For La2BeSb2Te (P-6m2), the pressure yielding a density of 5.34 g/cm³ to within 0.03 g/cm³ is sought. r2SCAN calculations with the unnamed code are used for this purpose. Only the settings 0, 1.5, 3 and 6 GPa were accessible to the calculations.

At 1.5 GPa, a value of 4.85 g/cm³ is obtained.
Because pressure raises the density and the current value was too low, 3 GPa was chosen for the next run, giving 5.03 g/cm³.
From a straight line through the two most recent results, the target is expected at about 5.6 GPa. At 6 GPa, the nearest available setting, 5.33 g/cm³ is obtained.
The target of 5.34 g/cm³ is thus met within the tolerance, and no further runs were required.

Every run is reported in the table below in the order in which it was made.

```
pressure (GPa)	density (g/cm³)
1.5	4.85
3	5.03
6	5.33
```